A search over share of Te replaced by S for a target density of ZnTe (wurtzite)

We want to find the share of Te replaced by S at which the density of ZnTe (wurtzite) reaches 5.544 g/cm³, within 0.060 g/cm³. To answer this, we run calculations with PET-OMAD-S in UPET. The calculations are possible at 0, 16.7, 66.7, 83.3 and 100 % and at no other setting.

At 83.3 %, our first run yields 4.591 g/cm³. The result falls short of the target. To find the direction, we need a second run, and at 16.7 % it gives 5.579 g/cm³. This lies within the tolerance of the target, so the search ends after two runs. Interpolation between the runs places the exact value of 5.544 g/cm³ at about 19.1 %.